# Searching crystals that contain tellurium for a wanted elastic constant C12

Target: an elastic constant C12 of 20.7 GPa, within 1.0 GPa, among 12 crystals that contain tellurium. Calculations are LDA in SIESTA 5.4.2, one candidate per run. From earlier calculations I already have the formation energy of each candidate:

| candidate | formation energy (eV/atom) |
|---|---|
| Zn2TeSe (R3m) | -0.369 |
| LiYTe2 (R-3m) | -1.373 |
| CdHg3Te4 (P-43m) | -0.115 |
| Mg3Te2Se (P3m1) | -0.954 |
| NaAlTe2 (I-42d) | -0.668 |
| ScBiTeSe2 (R3m) | -0.902 |
| InTe (I4/mcm) | -0.264 |
| ZrTeSe (P3m1) | -1.164 |
| AlAgHg2Te4 (I-42m) | -0.194 |
| LiIn3P2Te2 (P-4m2) | -0.376 |
| ZnCdHgTe3 (P3m1) | -0.172 |
| Ga2TeS (R-3m) | -0.362 |

I go by a trend among crystals that contain tellurium: a higher formation energy usually comes with a higher elastic constant C12.

Starting with NaAlTe2, I get an elastic constant C12 of 24.3 GPa. That is too high, so next is a crystal with a lower formation energy: ScBiTeSe2, at -0.902 eV/atom. It gives 27.1 GPa. I expected ScBiTeSe2 to come closer, but it moved away. The formation energy does not tell the whole story. To bring the value down I chose ZrTeSe, whose formation energy of -1.164 eV/atom is lower. Its result is 20.4 GPa. This is within tolerance, so the search ends here after three runs.